Calculations with PBEsol in the unnamed plane-wave code are used to find the share of Hf replaced by Zr at which the lattice parameter a of HfNbN2 (P-6m2) equals 3.0356 Å to within 0.0009 Å. Within this work, runs are possible at 0, 25, 50, 75 and 100 % and at no other settings.

Starting at 0 %, the calculation gives 3.0271 Å.

Because the opening run already used the outermost setting and came out too low, the search could move in one direction only. The next run used 50 %, with the result 3.0360 Å.

Since this result is close enough to the target of 3.0356 Å, the search ends.